I wanted to find the share of Mo replaced by Ta at which W3Mo3B2P2 (Amm2) has a density of 14.853 g/cm³ (tolerance 0.100 g/cm³), so I ran VASP 6.6.1 with PBEsol at several settings. I can't choose the setting freely. The runs can be done at 0, 33.3, 66.7 and 100 % and at no other values.

Starting at 66.7 %, I got a value of 13.885 g/cm³.

That is too low, and from one run I couldn't tell which way to go, so I tried 100 % next. It gave 14.851 g/cm³. That falls within the tolerance, so I did not need further runs. It took two runs in all.